### Search over share of Se replaced by S for a target lattice parameter a in Sn2Pb3Te3Se2 (Imm2)

We have been determining, by calculation with MACE-MPA-0 in MACE, which share of Se replaced by S gives Sn2Pb3Te3Se2 (Imm2) a lattice parameter a of 7.7931 Å to within 0.0040 Å. Only the settings 0, 25, 50, 75 and 100 % were available for runs, and no values between them have been computed.

The first run, at 100 %, gave 7.7309 Å. After the first run, made at an extreme of the range, came out too low, the direction of the search was fixed, and the following run at 75 % produced 7.7526 Å. Drawing a straight line through the two most recent results puts the target near 28 %. We therefore chose 25 %, which is as close as the settings allow, and found 7.7936 Å. The result matches the target of 7.7931 Å within the tolerance, and with three runs made the search was finished.